## Finding the biaxial strain in the (010) plane that gives Li5BrCl4 (Immm) a chosen band gap

This entry seeks the biaxial strain in the (010) plane at which Li5BrCl4 (Immm) has a band gap of 5.55 eV. A deviation of 0.01 eV is accepted. The runs use PBEsol in Quantum ESPRESSO. Each run must use one of the settings -1.2, 0, +1.2 and +2.4 %.

At 0 % the result is 5.50 eV.

The value is too low. One run gives no direction. The second run, at -1.2 %, yields 5.56 eV. This value counts as a match for the target of 5.55 eV. The search ends here.